Searching for a wanted band gap across crystals of four elements

The task is to pick, from 13 crystals of four elements, a crystal whose band gap is 1.9 eV, give or take 0.1 eV. Each candidate is calculated in turn with WC, using GPAW. Before these calculations, the crystal structures had been relaxed with PBEsol. The following table gives the mean atomic mass of each candidate. These values are known before the search begins.

| candidate | mean atomic mass (u) |
|---|---|
| Cd2HgTe2Se (I-4m2) | 126.60 |
| Al2GaP2N (I-4m2) | 33.27 |
| MgGe2SnN4 (Cm) | 43.04 |
| MnCoNiPd (Pmm2) | 69.75 |
| CdAuPdPt (P2/m) | 152.72 |
| ZnCdRh4O8 (F-43m) | 51.24 |
| Cd5HgTeSe5 (P3m1) | 107.09 |
| LuYTa2O8 (P2) | 62.81 |
| CdHgTeS (P4/mmm) | 118.16 |
| Ba2ZrSnO6 (P4/mmm) | 58.06 |
| HfSi3Ge2N8 (C2) | 37.15 |
| ScGaCu2O4 (P-3m1) | 38.22 |
| MgCdHgSe3 (P3m1) | 95.70 |

Earlier results for crystals of four elements show that those with a higher mean atomic mass mostly have a smaller band gap. We can use this to guide our choice among the candidates. To begin, we calculate MnCoNiPd and obtain a band gap of 0.0 eV. Too low, so next comes HfSi3Ge2N8 with a lower mean atomic mass of 37.15 u, giving 1.9 eV. That is within the tolerance, which means we have found the crystal we wanted.